This record addresses the following question: which of 9 crystals of space group P-43m that contain sulfur has an electronic permittivity of 4.96, within 0.04? The electronic permittivity is calculated for one candidate at a time with r2SCAN in the unnamed plane-wave code.

Each candidate's minimum direct gap has already been calculated. The values are given in the table below.

| candidate | minimum direct gap (eV) |
|---|---|
| Cd4SeS3 | 1.381 |
| Zn3CdS4 | 2.297 |
| Zn4SeS3 | 2.401 |
| ZnCd3S4 | 1.739 |
| Be4SeS3 | 3.116 |
| MgZn3S4 | 2.941 |
| Zn3BeS4 | 3.394 |
| Be4S3O | 2.979 |
| Mg3ZnS4 | 3.578 |

Earlier results for crystals of space group P-43m that contain sulfur show that those with a larger minimum direct gap mostly have a lower electronic permittivity. This guides the choice of the next candidate.

Calculated first, Zn4SeS3 has an electronic permittivity of 5.67.

The value is above the target. Next comes a crystal with a larger minimum direct gap: Mg3ZnS4, at 3.578 eV. Its result is 4.13.

The straight line through the two most recent results reaches the target at a minimum direct gap of about 2.944 eV. MgZn3S4, whose minimum direct gap of 2.941 eV is nearest, yields 4.97.

As the result falls within the tolerance, this crystal is the one the search was for.